From a set of 15 crystals that contain hafnium, a crystal with an effective hole mass of 0.56 mₑ (tolerance 0.02 mₑ) is sought. The calculations are carried out with PBE in CP2K, for one candidate at a time. Relaxation of the crystal structures had been carried out beforehand with PBE+D3(BJ).

The table below shows the band gap of each candidate, as obtained in earlier calculations.

| candidate | structure | band gap (eV) |
|---|---|---|
| HfSnS4 | P3m1 | 1.048 |
| HfSeS | P3m1 | 0.617 |
| HfTiI8 | C2 | 0.984 |
| ZrHf2S6 | P-3m1 | 0.753 |
| Hf5SeS9 | P3m1 | 0.430 |
| Hf3TiS8 | P2/m | 0.381 |
| HfSeS | Cm | 0.645 |
| ZrHf2SeS5 | Cm | 0.722 |
| Zr2Hf3S10 | C2/m | 0.784 |
| Hf2TiS6 | P-3m1 | 0.302 |
| HfSb2H2O6 | P-3m1 | 2.935 |
| Hf4SeS7 | Pm | 0.808 |
| Hf3Sn3TeSe5S6 | P31m | 0.300 |
| ZrHfSe2S2 | Cm | 0.486 |
| ZrHf3SeS7 | Cm | 0.636 |

In earlier results for crystals that contain hafnium, those with a larger band gap have, for the most part, a larger effective hole mass. The selection of candidates takes this into account.

The initial calculation, for Hf5SeS9, returns 0.31 mₑ. With the value too low, Zr2Hf3S10 is chosen next for its larger band gap of 0.784 eV. The calculation returns 0.67 mₑ. A linear estimate from the two most recent results places the target near a band gap of 0.676 eV. The closest remaining candidate is HfSeS (Cm) (0.645 eV), which yields 0.57 mₑ. This crystal therefore meets the target of 0.56 mₑ within the tolerance and is the one sought.